To find a crystal among 14 crystals that contain oxygen with a mean nearest-neighbour distance of 1.9721 Å (within 0.0100 Å), candidates were calculated one after another at the SevenNet-0+D3(BJ) level using SevenNet. Each candidate's mean atomic mass, known in advance, is listed below.

| candidate | structure | mean atomic mass (u) |
|---|---|---|
| SrHf2PbO6 | P4/mmm | 74.78 |
| CaTi2PbO6 | Pmm2 | 43.90 |
| Li2SnO3 | Cmc2_1 | 30.10 |
| Ca3Ga2Cl2O5 | I4/mmm | 34.21 |
| AlGa2InO6 | P-3m1 | 37.72 |
| ZrGeO4 | R-3m | 37.98 |
| KLiTa2O6 | R3 | 50.39 |
| Rh2O3 | R-3c | 50.76 |
| La2LuTaO7 | Cmmm | 67.79 |
| BaTiO3 | P4mm | 46.64 |
| NaLiTaNbO6 | Cm | 39.98 |
| NbAlPb2O6 | Pmm2 | 63.03 |
| Zr2HfTiO8 | I-42m | 44.73 |
| AlInCdO4 | R3m | 45.46 |

Since earlier results for crystals that contain oxygen show that a higher mean atomic mass mostly goes with a larger mean nearest-neighbour distance, the candidates are chosen with this in mind. We began with AlInCdO4, whose mean nearest-neighbour distance comes out as 2.0055 Å. As the result is too high, NaLiTaNbO6 was taken next because of its lower mean atomic mass, 39.98 u, and it gives 1.9267 Å. On a linear estimate from the two most recent results, the target corresponds to a mean atomic mass near 43.14 u. The closest remaining candidate is CaTi2PbO6, at 43.90 u. Its result is 1.9718 Å. Since this lies within the tolerance, this crystal is the one that was looked for, and three runs were needed in all.